**Volume per atom of CaPd2Ge2 (I4/mmm) as a function of biaxial strain in the (001) plane**

We want the biaxial strain in the (001) plane that brings the volume per atom of CaPd2Ge2 (I4/mmm) to 20.112 Å³. A deviation of up to 0.030 Å³ is accepted. The runs use PBE, in CP2K 2026.2. We can only run the calculations at -1.5, 0, +1.5 and +3 %.

The first run is at 0 %. It gives 19.659 Å³. So far the value is too low. Since stretching a crystal usually gives it more volume, the search moves to +3 %. The result is 20.107 Å³. The result falls within the tolerance. No further runs are needed.